To pin down the strain along [010] under uniaxial stress at which Pt8SeS7 (P1) had a density of 11.189 g/cm³, within 0.006 g/cm³, a series of HSE06 runs was made in VASP. Only a fixed set of settings was available for the simulations: -1.6, -0.8, 0, +0.8 and +1.6 %.

A first calculation at 0 % yielded 11.162 g/cm³. The value so far was too low. Since stretching a crystal usually lowers its density, the next run used -1.6 %, which gave 11.221 g/cm³. A straight line through the last two runs reached the target at about -0.73 %. The nearest available setting was -0.8 %, which gave 11.190 g/cm³. That was close enough to 11.189 g/cm³, and the search ended after three runs.